# The strain along [001] under uniaxial stress needed for a chosen band gap in Sr2ZrSnO6 (I4/m)

For Sr2ZrSnO6 (I4/m), which strain along [001] under uniaxial stress brings the band gap to 4.04 eV, within 0.01 eV? We calculate it with LDA, using SIESTA 5.4.2. The available runs are at -1.6, -0.8, 0, +0.8 and +1.6 % only.

At +1.6 % the result is 3.93 eV.
The first run used a setting at the end of the range. Its result was too low. Only settings on one side remain. The next run uses 0 %. It gives 4.01 eV.
A linear estimate through the last two runs points to about -0.60 %. We run the nearest setting, -0.8 %, and obtain 4.06 eV.
The target 4.04 eV falls between the results for -0.8 % and 0 %, which sit next to each other in the list of settings. Both miss the tolerance. The best we can do is -0.8 %, with 4.06 eV. Interpolating linearly, the target would be hit at about -0.48 %.